Screening crystals that contain nitrogen for a specified Fermi velocity

This entry documents a search among 10 crystals that contain nitrogen for a Fermi velocity of 9.374 ×10⁵ m/s (tolerance 0.200 ×10⁵ m/s), evaluating candidates individually with r2SCAN+D3(BJ) in VASP 6.6.1. Before the present calculations, each structure was relaxed with PBEsol. The mean atomic mass, known for all candidates, is given in the table below.

| candidate | structure | mean atomic mass (u) |
|---|---|---|
| B2PN | R-3m | 16.65 |
| AlGaSbN | R3m | 58.12 |
| GaInAsN | R3m | 68.37 |
| In2PN | R-3m | 68.66 |
| GaSbAsN | R3m | 70.10 |
| GaInSbN | Pmm2 | 80.08 |
| AlGaAsN | R3m | 46.41 |
| Sr2N | R-3m | 63.08 |
| Ga2PN | R-3m | 46.11 |
| Ba2N | R-3m | 96.22 |

Among crystals that contain nitrogen, a higher mean atomic mass has mostly gone with a lower Fermi velocity in earlier results, and the search uses this as a guide.

For AlGaAsN, the first crystal calculated, the Fermi velocity is 6.739 ×10⁵ m/s.

Too low, so the search moves to a lower mean atomic mass. B2PN, with 16.65 u, gives 10.765 ×10⁵ m/s.

The value is above the target. Next comes a crystal with a higher mean atomic mass: Ga2PN, at 46.11 u. Its result is 9.296 ×10⁵ m/s.

The search therefore ends with this crystal, having required three runs in total.